**Which biaxial strain in the (0001) plane gives Sc2GaInO6 (P-3m1) the wanted mean nearest-neighbour distance**

Using PBEsol in ABINIT, I searched for the biaxial strain in the (0001) plane at which Sc2GaInO6 (P-3m1) has a mean nearest-neighbour distance of 2.0721 Å, to within 0.0020 Å. The available runs cover -2, -1, 0, +1 and +2 % and nothing in between.

The first run, at −1 %, gives 2.0501 Å. With the value too low, I used what is known from physics: stretching a crystal usually moves its atoms apart. That pointed me to 0 %, and the run gave 2.0581 Å. From a straight line through the last two runs I expect the target near +1.7 %, so I go to +2 %, the closest available. The result is 2.0733 Å. This lies close enough to the target of 2.0721 Å, and I stopped after three runs.